We look for the thickness of a film with (010) faces that brings the band gap of ScAlN2 (Pmmn) to 1.385 eV within 0.020 eV, using PBEsol in GPAW with local orbitals. Only 4.4, 6.5, 8.7 and 10.9 Å are available as settings for the runs.

The first run, at 6.5 Å, gives 1.109 eV. The result lies below the target. To find the direction, we run at 8.7 Å, which yields 1.004 eV. Since the step went the wrong way, we go to 4.4 Å on the other side and get 1.382 eV. This matches the target 1.385 eV within the tolerance, so no further run is needed. The search uses three runs.